Dependence of the volume per atom of LaInPd2 (P6_3/mmc) on pressure

For LaInPd2 (P6_3/mmc), the pressure yielding a volume per atom of 21.9 Å³ to within 0.1 Å³ is sought. PET-OMat-S calculations with UPET are used for this purpose. Only the settings 0, 2, 4 and 8 GPa were accessible to the calculations.

The search is started at 0 GPa, where 22.4 Å³ is obtained.

2 GPa was tried next, because the value so far was too high and pressure lowers the volume per atom. It gave 21.9 Å³. This result is within the tolerance, so the search was concluded.